### Searching crystals that contain selenium for one with the wanted minimum direct gap

Among 11 crystals that contain selenium, the aim was to find one whose minimum direct gap is 0.54 eV, give or take 0.04 eV. Each candidate was calculated in turn with r2SCAN, using VASP 6.6.1. The crystal structures themselves come from an earlier relaxation with PBEsol.

The mean atomic mass of every candidate is already known and is listed below.

```
candidate   structure  mean atomic mass (u)
Ge3PbSe4           Cm                    93
Pb5TeSe4         R-3m                   148
ZrSnSe4           I-4                    88
Pb5SeS4          R-3m                   124
Pb2SeS           P2/m                   131
ZrHf2TiSe8        I-4                    94
Mg3Hg2SeS4        R3m                    68
Cd4TeSeS2       P-4m2                    90
Be3Cd3SeS5       P3m1                    50
Zn4CdSe5          R3m                    77
ZnCdSe2          P3m1                    84
```

For crystals that contain selenium, previous results suggest that where the mean atomic mass is higher, the minimum direct gap is mostly smaller. I let that guide the search.

For Mg3Hg2SeS4, the first candidate, the minimum direct gap came out as 0.59 eV. With the result too high, I turned to Zn4CdSe5, which has a higher mean atomic mass (77 u), and obtained 1.45 eV. Zn4CdSe5 went the wrong way, contrary to the rule of thumb, which shows that the mean atomic mass is not the whole story. Since the result is above the target, I picked Pb2SeS, whose mean atomic mass is higher, at 131 u. It came out at 0.52 eV. So this is the crystal in question, and the search ended after three runs.